### Adjustment of pressure to set the volume per atom of CoNi2Si6 (Immm)

Calculations with r2SCAN in VASP were used to find the pressure giving CoNi2Si6 (Immm) a volume per atom of 12.076 Å³, within 0.030 Å³. Runs were possible only at the following settings: 0, 2.5, 5 and 10 GPa.

The run at 0 GPa came first and gave 12.682 Å³. The result up to this point was too high, and pressure lowers the volume per atom. The search therefore went on with 5 GPa, which gave 12.362 Å³. A linear estimate from the last two runs put the target at about 9.5 GPa. The run was made at 10 GPa, the nearest available, and gave 12.084 Å³. That met the target of 12.076 Å³ within the tolerance, so the search stopped.